Here are 9 crystals that contain fluorine. We want one whose volume per atom comes to 12.3 Å³, within 0.3 Å³. Candidates are calculated one after another with MACE-MPA-0 in MACE 0.3.16. For every candidate, the mean atomic mass is already known:

| candidate | mean atomic mass (u) |
|---|---|
| SrF2 (fluorite) | 42 |
| CdF2 (Pnma) | 50 |
| MgZn2CoF8 (P-1) | 30 |
| LiBiF6 (R-3) | 41 |
| Li4ClF3 (Pm-3m) | 15 |
| CaClF (P4/nmm) | 32 |
| Cu3PO4F3 (R3) | 31 |
| Cs2TlFeF6 (Fm-3m) | 64 |
| Rb3RuF6 (I4/mmm) | 47 |

The choice of candidates draws on a trend seen in crystals that contain fluorine. There, a higher mean atomic mass mostly goes with a larger volume per atom.

The search opens with SrF2. Its volume per atom is 17.0 Å³. The result is too high. The next pick is Cu3PO4F3, with a lower mean atomic mass of 31 u. It returns 15.4 Å³. That is too high, so the next candidate should have a lower mean atomic mass. The choice is Li4ClF3, whose mean atomic mass is 15 u. It gives 11.2 Å³. The result is too low. The next pick is MgZn2CoF8, with a higher mean atomic mass of 30 u. It returns 12.1 Å³. The result falls within the tolerance. This is the crystal the search set out to find.